Of 11 crystals that contain calcium, which reaches a density of 3.23 g/cm³ (tolerance 0.10 g/cm³)? Each candidate is calculated in turn with SevenNet-0 in SevenNet. Listed below, the mean atomic mass of every candidate, known beforehand.

\begin{tabular}{lrr}
\hline
candidate & structure & mean atomic mass (u) \\
\hline
Ca3Ag3AsP2 & P-6 & 64.52 \\
Ca3FeN3 & P6\_3/m & 31.16 \\
Ca3SbAs & Pm-3m & 63.38 \\
CaAgAs & P6\_3/mmc & 74.29 \\
CaPb3 & Cu3Au type & 165.42 \\
BaCaLiMgZn2 & Pm & 56.57 \\
Ca6SnPbO2 & Fm-3m & 59.84 \\
SrCaZrSnO6 & P4mm & 43.36 \\
CaLaTiAlO6 & F-43m & 34.98 \\
SrCa3In2Pd4 & P1 & 86.32 \\
CaNi5 & P6/mmm & 55.59 \\
\hline
\end{tabular}

Guide for the search: in crystals that contain calcium, earlier results pair a higher mean atomic mass mostly with a higher density.

For SrCaZrSnO6, calculated first, the result is 5.03 g/cm³. A lower mean atomic mass should lower the result. Candidate Ca3FeN3 (31.16 u) gives 3.24 g/cm³. This crystal meets the target within tolerance, found after two runs. End of search.